## Searching crystals of space group P3m1 that contain arsenic for a given band gap

The workflow calculates the band gap of 14 crystals of space group P3m1 that contain arsenic, one at a time. It stops when a result lies within 0.070 eV of 1.613 eV. The calculations use MS2 in GPAW 26.7.0. Earlier calculations provide the starting data. The table lists the mean nearest-neighbour distance for each candidate.

```
candidate   mean nearest-neighbour distance (Å)
Al2InAsP2                                 2.430
In3As2P                                   2.593
Al2SbAs                                   2.521
Ga2SbAs                                   2.514
Ga3AsP2                                   2.390
In2SbAs                                   2.686
Ga3As2P                                   2.419
Al2InSb2As                                2.591
Al2GaAs3                                  2.460
Ga2InAsP2                                 2.437
Ga3SbAs2                                  2.489
Al3AsP2                                   2.384
In3AsP2                                   2.566
LaAlAsP                                   2.553
```

Earlier results for crystals of space group P3m1 that contain arsenic show that those with a larger mean nearest-neighbour distance mostly have a smaller band gap. This guides the choice of candidates.

The search begins with Al3AsP2, which gives a band gap of 1.715 eV. Since the value is too high, the next crystal needs a larger mean nearest-neighbour distance. Ga3AsP2 has a mean nearest-neighbour distance of 2.390 Å. Its calculated value is 1.628 eV. This crystal is the one that was looked for. The search ends here.